**Identification of a crystal with a target effective electron mass among crystals of two elements**

The aim was to find which of 11 crystals of two elements has an effective electron mass of 0.35 mₑ to within 0.03 mₑ. Candidates were calculated one after another with CP2K at the LDA level. All calculations were performed on geometries previously relaxed with r2SCAN+D3(BJ).

The band gap of each candidate, as known from earlier calculations, is listed in the following table.

```
candidate  structure  band gap (eV)
Bi2Te3          R-3m          0.346
GeP             C2/m          0.433
GaSe        P6_3/mmc          0.699
GaSe          P6_3mc          0.683
Sb2O3          Fd-3m          3.133
HgBr          I4/mmm          1.695
SnBr4         P2_1/c          2.309
PbI2       CdI2 type          2.046
AsS           P2_1/c          1.453
GaTe            C2/m          0.858
SiBr4         P2_1/c          3.806
```

Candidates were selected with the help of earlier results for crystals of two elements, which show that a larger band gap mostly coincides with a larger effective electron mass. For GaTe, the first candidate, the effective electron mass was calculated as 0.17 mₑ. Since the value fell short of the target, HgBr, with a larger band gap of 1.695 eV, was calculated next, yielding 0.34 mₑ. With this value, the crystal sought was found, and no further candidates were examined.